I looked for the share of Ni replaced by Ir at which Ni2SiGe (Pmm2) has a lattice parameter c of 5.08 Å, within 0.02 Å. The runs used PBE in VASP 6.6.1. The calculations can only be done at 0, 25, 50, 75 and 100 %, so those are the values to pick from.

I started at 100 %. That gave 5.23 Å. The value from the first run was too high, and that run already used an extreme setting. So the search can only go one way. 50 % comes next and gives 5.07 Å. This lies within the tolerance of the target. The search took two runs.